Runs with r2SCAN+D4 in the unnamed plane-wave code are used to find the biaxial strain in the (001) plane at which AlPO4 (I-4) reaches a minimum direct gap of 6.543 eV. A deviation of up to 0.010 eV is accepted. Before these calculations, the structures had been relaxed with r2SCAN. Runs are possible only at -2, -1, 0, +1 and +2 %.

First run: at 0 %, the value is 6.500 eV. Too low so far. To find the direction, we try −1 %. The result is 6.547 eV.

This result meets the target. The search stops after two runs. Interpolated, the point where the value equals 6.543 eV lies near −0.91 %.